This entry records the search for the biaxial strain in the (001) plane at which the density of SiGeO4 (Cmmm) reaches 5.214 g/cm³, within 0.010 g/cm³. Each run is a PBEsol calculation performed in VASP. Calculations are available only at the following settings: -1, 0, +1 and +2 %.

A first calculation at 0 % returns 5.286 g/cm³. So far the result is too high. It is known that stretching a crystal usually lowers its density. The search therefore moves to +1 %, which yields 5.212 g/cm³. This value meets the target of 5.214 g/cm³ within the tolerance, which concludes the search. An interpolation between the calculated points places the exact value of 5.214 g/cm³ at roughly +0.97 %.